### Search over biaxial strain in the (110) plane for a chosen in-plane stress of AlAgTe2 (I-42d)

Question: at which biaxial strain in the (110) plane does the in-plane stress of AlAgTe2 (I-42d) reach 0.6 GPa, within 0.1 GPa? I answer it with r2SCAN calculations in the unnamed code. Runs are possible at -1.6, -0.8, +0.8 and +1.6 % only, so I have to work with those points.

Run 1, at -1.6 %, gives -1.2 GPa. More stretching needs more tensile stress. With the current value too low, that points me to -0.8 %, and the run there gives -0.6 GPa.

Taking the last two points as a straight line puts the target at roughly +0.80 %, so I go to +0.8 %, the nearest setting. It gives 0.6 GPa. The result matches the target of 0.6 GPa closely enough, so I end the search.